At what biaxial strain in the (110) plane does the longitudinal speed of sound of CdS (zinc blende) come to 4.157 km/s, within 0.005 km/s? To answer this, we ran calculations with PBEsol in Quantum ESPRESSO at a sequence of settings. The calculations could only be carried out at 0, +0.75, +1.5 and +2.25 %, so the answer has to be read from these settings.

We began at 0 % and obtained 4.188 km/s.

After the first run, made at an extreme of the range, came out too high, the direction of the search was fixed, and the following run at +0.75 % produced 4.160 km/s.

The result matches the target of 4.157 km/s within the tolerance, and with two runs made the search was finished.